Using PBE in GPAW, we searched for the biaxial strain in its plane at which ScGe2SbS5 (single layer) has a film height of 12.336 Å, within 0.010 Å. Only 0, +0.5, +1 and +1.5 % are available as settings for the runs.

The first run, at 0 %, gives 12.476 Å. The first run, at one end of the range of settings, gave a value above the target. All remaining settings lay on one side of it. We therefore ran +0.5 % next, which gave 12.420 Å. The value moved toward the target but did not reach it. The next run, at +1.5 %, gives 12.309 Å. The results at +0.5 % and +1.5 % bracket the target. A run at +1 %, between them, gives 12.366 Å. No available setting reaches 12.336 Å within the tolerance. The two neighbouring settings +1 % and +1.5 % give results on either side of it. Of these, +1.5 % is closer, with 12.309 Å. Linear interpolation places the target at about +1.26 %.